Using VASP at the LDA level, we searched for the pressure giving Hf3Si3N8 (Imm2) a mean nearest-neighbour distance of 1.857 Å, within 0.002 Å. Only 0, 4, 8 and 16 GPa can be used as settings for the runs.

At 0 GPa the result is 1.860 Å.
So far the result is too high, and pressure usually brings the atoms closer together. That points to 8 GPa, which gives 1.845 Å.
The target is enclosed by 0 GPa and 8 GPa. A run at 4 GPa, between them, yields 1.852 Å.
No available setting hits 1.857 Å closely enough. It sits between the values for the neighbouring settings 0 GPa and 4 GPa, with 0 GPa the closer at 1.860 Å. A linear estimate between the two reaches the target at about 1.5 GPa.